**Choosing among crystals of two elements by longitudinal speed of sound**

This example searches among 13 crystals of two elements. The goal is a longitudinal speed of sound of 5.6 km/s, within 0.2 km/s. Each run calculates one candidate with r2SCAN in the unnamed plane-wave code. We already know the mean nearest-neighbour distance of every candidate from earlier calculations. The values are as follows.

<table>
<tr><th>candidate</th><th>mean nearest-neighbour distance (Å)</th></tr>
<tr><td>WMo (P4/nmm)</td><td>2.7337</td></tr>
<tr><td>AlP (NiAs type)</td><td>2.5195</td></tr>
<tr><td>InBi (zinc blende)</td><td>2.9257</td></tr>
<tr><td>InSb (zinc blende)</td><td>2.8389</td></tr>
<tr><td>AuSn (NiAs type)</td><td>2.8380</td></tr>
<tr><td>BaS (rock salt)</td><td>3.2125</td></tr>
<tr><td>CeS (rock salt)</td><td>2.8430</td></tr>
<tr><td>MgS (zinc blende)</td><td>2.4517</td></tr>
<tr><td>CeO2 (fluorite)</td><td>2.3544</td></tr>
<tr><td>TiSi2 (Fddd)</td><td>2.5289</td></tr>
<tr><td>W3Mo (Fm-3m)</td><td>2.7401</td></tr>
<tr><td>LaS (rock salt)</td><td>2.9445</td></tr>
<tr><td>PtBi (NiAs type)</td><td>2.8262</td></tr>
</table>

What do earlier results tell us? For crystals of two elements, the longitudinal speed of sound is mostly lower when the mean nearest-neighbour distance is larger. We pick candidates with this in mind.

We start with InBi. The result is 2.9 km/s. Too low. We move to a smaller mean nearest-neighbour distance and choose TiSi2 (2.5289 Å). This gives 8.7 km/s. Fit a straight line to the last two results. The target then lies at a mean nearest-neighbour distance of roughly 2.7410 Å. So we take W3Mo, whose mean nearest-neighbour distance is 2.7401 Å. It gives 5.5 km/s. This crystal is the one we were looking for.